# Target maximum zone-centre phonon frequency without LO shift among crystals of four elements

This page records a search among 15 crystals of four elements for a maximum zone-centre phonon frequency without LO shift of 395 cm⁻¹, within 10 cm⁻¹. Each candidate is calculated in turn with PET-MAD-S 1.6 in UPET.

The bulk modulus of each candidate, known from earlier calculations, is listed in the table below.

```
candidate     structure  bulk modulus (GPa)
Cd3TeSeS           P3m1                46.2
Al2InBAs4            Pm                73.5
NbVCO              P3m1               252.9
Al2In3Sb3As2        R3m                50.5
AlCuSeS             P-4                73.9
AlGaSbP            Pmm2                62.5
Zr3Nb3C2N4         P4mm               213.8
Zr2CuAuSi4        P-4m2               122.1
AlGa3PN3             Cm               151.9
Al2In4AsP5         Pmm2                67.7
Ti4InSbC2         P-6m2               126.9
Ti2TaSiC2        P6_3mc               185.2
Ca3MgC4N8          R-3m                71.2
Zr4HfC2N3            Cm               213.4
ZrHf3CN3           Pmm2               218.4
```

Previous calculations on crystals of four elements mostly show a higher maximum zone-centre phonon frequency without LO shift for those with a higher bulk modulus. The search was guided accordingly.

First, AlGa3PN3 is tried, giving 622 cm⁻¹. Too high a value is found, so the search moves to a lower bulk modulus. For Ti4InSbC2, with 126.9 GPa, 594 cm⁻¹ is obtained. The result is above the target. AlCuSeS, whose bulk modulus is lower (73.9 GPa), is calculated next, and 427 cm⁻¹ is obtained. Fitting a straight line to the last two results gives a bulk modulus of about 63.7 GPa. So AlGaSbP is next, at 62.5 GPa. Its result is 392 cm⁻¹. Since the result lies within the tolerance of the target, the search among the crystals is ended here, after four runs.